This example shows how to search for the pressure that brings the net spin moment per atom of SrRuO3 (cubic perovskite) to 0.246 μB, within 0.006 μB. Each run is a PBEsol calculation in VASP 6.6.1. Only the following settings are available for the runs: 0, 3, 6 and 12 GPa.

We begin at 0 GPa, which gives 0.317 μB. Our first run sat at one end of the range of settings, and the value it gave was too high. The only way forward is towards the other end, so we try 6 GPa next and obtain 0.243 μB. This is within the tolerance, so the search ends here.